Our aim is to tune the biaxial strain in the (0001) plane until the mean nearest-neighbour distance of Zn2Sn3O8 (P6_3mc) equals 2.0072 Å within 0.0010 Å, with every step computed using PBEsol in VASP. For this question we are restricted to runs at -3, -2, -1 and 0 %.

The first run, at 0 %, gives 2.0323 Å. The result up to this point is too high. It is known that stretching a crystal usually moves its atoms apart, so the setting has to be shifted accordingly, and with -1 % the calculation gives 2.0234 Å. The linear estimate based on the two most recent runs is about -2.8 %. Since -3 % is the nearest setting available, we calculate there and find 2.0073 Å. This lies within the tolerance of the target, so the search ends here.